### Looking among crystals of space group Pn-3m for one with a given mean nearest-neighbour distance

Among 11 crystals of space group Pn-3m, which one reaches a mean nearest-neighbour distance of 2.127 Å, within 0.030 Å? Candidates are calculated one by one with r2SCAN in the unnamed plane-wave code.

Already known for every crystal is the mean atomic mass, given in the table below.

| candidate | mean atomic mass (u) |
|---|---|
| Cu2O | 47.70 |
| Cu2S | 53.05 |
| Cd2H3F | 41.14 |
| Cd3P2 | 79.84 |
| Cd3As2 | 97.41 |
| Al2NiCu5 | 53.80 |
| Hg3As2 | 150.32 |
| Pt2SiGe3 | 106.02 |
| Cu2Se | 68.69 |
| Al3GaPt2 | 90.14 |
| Mg3BeC2 | 17.66 |

Earlier results for crystals of space group Pn-3m show that those with a higher mean atomic mass mostly have a larger mean nearest-neighbour distance, which helps guide the choice. First up is Cu2O, which gives 1.838 Å. Since the result is below the target, I picked Cd3P2, with a higher mean atomic mass of 79.84 u, and got 2.683 Å. The last two results, joined by a straight line, reach the target at a mean atomic mass of about 58.69 u. So next is Al2NiCu5, with 53.80 u, giving 2.489 Å. That is too high, so a crystal with a lower mean atomic mass comes next: Cu2S, whose mean atomic mass is 53.05 u. It gives 2.125 Å. This crystal matches 2.127 Å within tolerance, which ends the search.